Which shear strain between [001] and [100] brings the mean nearest-neighbour distance of Al2Ni (I4/mmm) to 2.545 Å, within 0.002 Å, can be answered with PW91 calculations in SIESTA 5.4.2, and that is what was done here. The choice is restricted to 0, +2.25, +4.5 and +6.75 %, since those are the only settings at which runs can be made.

The first run, at +6.75 %, gives 2.510 Å. The first run used the setting at the very end of the range, and its result was too low, so the search continued with the settings on the only side left, beginning with +4.5 %. It gave 2.531 Å. Following a linear estimate based on the last two runs, the target lies near +3.0 %. The nearest available choice, +2.25 %, gives 2.537 Å. Drawing a straight line through the two most recent points puts the target near -0.8 %, so the next run is at 0 %, the closest setting available, and it yields 2.545 Å. The result is within the tolerance, which ends the search after four runs.

The table below lists every run from the steps above, in the order they were carried out.

| strain (%) | mean nearest-neighbour distance (Å) |
|---|---|
| 6.75 | 2.510 |
| 4.5 | 2.531 |
| 2.25 | 2.537 |
| 0 | 2.545 |